Which biaxial strain in the (0001) plane brings the in-plane stress of GaN (wurtzite) to -6.184 GPa, within 0.600 GPa, can be answered with PET-OMat-S calculations in UPET 0.3.1, and that is what was done here. Runs are only possible at -1.5, -0.75, +0.75 and +1.5 %, so the answer has to come from one of those settings.

At +0.75 %, the first result is 3.063 GPa. The value so far is too high, and since more stretching needs more tensile stress, the next setting to try is -0.75 %, which gives -3.168 GPa. A linear estimate from the last two results points to roughly -1.48 %. Running at -1.5 %, the nearest setting to that, gives -6.389 GPa. The result is within the tolerance, which ends the search after three runs.